Locating a target maximum zone-centre phonon frequency without LO shift among crystals that contain palladium

Here the task is to find, among 12 crystals that contain palladium, a crystal with a maximum zone-centre phonon frequency without LO shift of 224 cm⁻¹, within 6 cm⁻¹. The maximum zone-centre phonon frequency without LO shift is calculated in VASP with PBEsol, candidate by candidate. From earlier calculations, the mean nearest-neighbour distances of the candidates are as follows.

```
candidate  structure  mean nearest-neighbour distance (Å)
NiPd           P-3m1                                 2.50
ScPd       CsCl type                                 2.83
AlCuAgPd       F-43m                                 2.63
HgPd          P4/mmm                                 2.84
Sr2PdSe3        Immm                                 2.66
Cd3Pd2         P-3m1                                 2.72
TiAlPd2      Heusler                                 2.68
MgCuPdSn       F-43m                                 2.76
LiCdPdSn       F-43m                                 2.81
Mg2ZnPd       P4/mmm                                 2.74
Cs2PdC2        P-3m1                                 2.22
FePd3           Pmmm                                 2.67
```

Among crystals that contain palladium, a larger mean nearest-neighbour distance has mostly gone together with a lower maximum zone-centre phonon frequency without LO shift in earlier results, and the choice of candidates follows this trend.

NiPd is taken first, with a result of 275 cm⁻¹. The value exceeds the target, so the search moves to a larger mean nearest-neighbour distance, taking AlCuAgPd (2.63 Å). Its result is 258 cm⁻¹. The result is too high. The next candidate therefore has a larger mean nearest-neighbour distance: FePd3, at 2.67 Å, which gives 224 cm⁻¹. It is thus the crystal that was looked for.